This section looks for a crystal among 10 crystals that contain arsenic whose Young's modulus is 85.67 GPa, within 3.00 GPa. Candidates are calculated one after another with PBE+D3(BJ) in SIESTA 5.4.2. From earlier calculations, the candidates have the following values of the mean nearest-neighbour distance.

| candidate | mean nearest-neighbour distance (Å) |
|---|---|
| Mg2AsCl (P3m1) | 2.5412 |
| RbLuAsI (R3m) | 3.0349 |
| Ga2AsP (P-4m2) | 2.4072 |
| Al2SbAs (P3m1) | 2.5294 |
| AlAs (zinc blende) | 2.4696 |
| Ga4As3P (P-43m) | 2.4254 |
| KSr2AsBr2 (P-6m2) | 3.1777 |
| GaAs (zinc blende) | 2.4778 |
| Al4SbAs3 (P-43m) | 2.5062 |
| Mg2AsCl (R3m) | 2.5528 |

The choice of candidates follows a pattern seen in earlier results for crystals that contain arsenic: a larger mean nearest-neighbour distance mostly comes with a lower Young's modulus.

A first calculation for RbLuAsI yields a Young's modulus of 45.06 GPa. With the result too low, Mg2AsCl (P3m1) follows, having a smaller mean nearest-neighbour distance of 2.5412 Å. It gives 50.65 GPa. That is too low, so a crystal with a smaller mean nearest-neighbour distance comes next: Ga2AsP, with 2.4072 Å. It gives 114.96 GPa. Drawing a straight line through the last two points, the target lies near a mean nearest-neighbour distance of 2.4682 Å. The closest candidate left is AlAs, at 2.4696 Å, with a result of 101.09 GPa. By a linear estimate from the last two results, the target corresponds to a mean nearest-neighbour distance of about 2.5390 Å. Among those left, Al2SbAs is nearest with 2.5294 Å. It gives 83.80 GPa. With this result, the search has found its crystal.